The aim is a volume per atom of 22.69 Å³ (tolerance 0.01 Å³) for ZnSe (zinc blende), to be reached by adjusting the strain along [001] under uniaxial stress. All runs are carried out with LAMMPS at the Stillinger-Weber level. Calculations are available only at the settings -2, -1, 0, +1 and +2 %.

The search is begun at 0 %, where 22.77 Å³ is found. The current value being too high, the next setting is taken on the side indicated by the fact that stretching a crystal usually gives it more volume. At -2 %, 22.62 Å³ is found. The last two runs, joined by a straight line, put the target at roughly -1.1 %. The run is made at -1 %, the nearest available setting, and gives 22.70 Å³. The result agrees with the target, 22.69 Å³, to within the tolerance. The search is therefore stopped.